### Target volume per atom of CuAg2Sn (Pmn2_1): scan over pressure

The question was at which pressure the volume per atom of CuAg2Sn (Pmn2_1) would come to 16.23 Å³, with a tolerance of 0.07 Å³. Calculations with PBEsol in VASP 6.6.1 were used to answer it. Runs could be carried out only at 0, 4, 8 and 12 GPa.

At 0 GPa, the first calculation gave 16.77 Å³. The result was too high, and it is known that pressure lowers the volume per atom. The search therefore moved to 4 GPa, which gave 16.22 Å³. The value fell within the tolerance around the target of 16.23 Å³, which ended the search.